The question is at which biaxial strain in the (001) plane the density of AlIr (CsCl type) reaches 13.75 g/cm³, within 0.01 g/cm³. Calculations with PBEsol in the unnamed plane-wave code answer it. Only the settings -1.5, -1, -0.5 and 0 % are available for runs.

The search starts at 0 %. The value there is 13.63 g/cm³. The value so far is too low. It is known that stretching a crystal usually lowers its density. The next setting is chosen on the side this points to. That setting is −1 %. It gives 13.70 g/cm³.

A straight line through the last two runs reaches the target at about −1.71 %. The nearest available setting is −1.5 %. It gives 13.75 g/cm³. The result matches the target of 13.75 g/cm³ within the tolerance. The search stops after three runs.